### Dependence of the minimum optical phonon frequency of TiAl2 (Cmmm) on strain along [001] under uniaxial stress

At which strain along [001] under uniaxial stress does the minimum optical phonon frequency of TiAl2 (Cmmm) equal 189.78 cm⁻¹, within 0.50 cm⁻¹? The question is answered by MEAM calculations in LAMMPS. The setting can take only the values 0, +0.75, +1.5 and +2.25 %, and no others are available for calculation.

The search begins at +1.5 %, where the result is 188.23 cm⁻¹. The result falls short of the target, but one run does not indicate the direction of change. A second run at +2.25 % gives 190.06 cm⁻¹. This result lies within the tolerance, and the search ended.